Candidates are taken from 13 crystals of three elements and calculated one by one with UPET at the PET-MAD-S 1.6 level, until one has a shear modulus within 6.00 GPa of 167.96 GPa. For each candidate, the mean nearest-neighbour distance from earlier calculations is listed below.

```
candidate         mean nearest-neighbour distance (Å)
Rb2PtI6 (Fm-3m)                                2.9879
In3Sb2As (Imm2)                                2.7102
Lu2SeS (P4/mmm)                                2.7479
SiSn3Se8 (C2/m)                                2.5450
RbPbI3 (Cmcm)                                  3.3243
LaSiGe (I-4m2)                                 2.6806
Si7SnC8 (Pm)                                   1.8960
Hf2TaC3 (Immm)                                 2.2648
Zr5TiN6 (C2/m)                                 2.2439
Si4GeC5 (Imm2)                                 1.8935
Ge3SnS4 (C2/m)                                 2.6037
PtRhRu2 (P4mm)                                 2.6581
ScAl2Ru3 (P-3m1)                               2.6184
```

Among crystals of three elements, a larger mean nearest-neighbour distance has mostly gone with a lower shear modulus in earlier results, and the search uses this. The search starts with Si7SnC8, which gives 160.00 GPa. The result falls short of the target. The next choice, Si4GeC5, has a smaller mean nearest-neighbour distance of 1.8935 Å and gives 170.72 GPa. With 170.72 GPa, Si4GeC5 meets the target of 167.96 GPa after two runs.